This search covered 15 crystals of space group Fm-3m that contain oxygen and sought a lattice parameter a of 8.0052 Å, within 0.0400 Å. Each candidate was calculated individually with SevenNet-0 using SevenNet 0.13.0.

The following table contains the mean atomic mass of all candidates, which was known in advance.

| candidate | mean atomic mass (u) |
|---|---|
| Ba2ZrHfO6 | 64.0 |
| TaFePb2O6 | 74.7 |
| Ba2FeMoO6 | 52.2 |
| BaTi2PbO6 | 53.6 |
| Sr2ZrHfO6 | 54.1 |
| Ba2TiSnO6 | 53.7 |
| Sr2CrSnO6 | 44.2 |
| In6IrSn2O8 | 73.3 |
| Ba2TlReO6 | 76.1 |
| BaCaSn2O6 | 51.1 |
| Ba2HfTaO6 | 73.0 |
| Ca2ZrHfO6 | 44.6 |
| Ce2ZrNiO6 | 52.6 |
| Sr2TaInO6 | 56.7 |
| Ce2ZrZnO6 | 53.3 |

The selection relied on a trend observed earlier for crystals of space group Fm-3m that contain oxygen: where the mean atomic mass was higher, the lattice parameter a was mostly larger as well. First, 8.3383 Å was obtained for Sr2ZrHfO6. Since the value exceeded the target, the next candidate was chosen with a lower mean atomic mass. The calculation for BaCaSn2O6 (51.1 u) yielded 8.2614 Å. As the result was too high, Ca2ZrHfO6 followed, with a lower mean atomic mass of 44.6 u. It gave 8.2664 Å. The value for Ca2ZrHfO6 did not follow the rule of thumb and lay further from the target. The mean atomic mass alone thus did not decide the outcome, and the search proceeded. As the result was too high, Sr2CrSnO6 followed, with a lower mean atomic mass of 44.2 u. It gave 8.0013 Å. The result met the target of 8.0052 Å within the tolerance, and this crystal was taken as the one sought.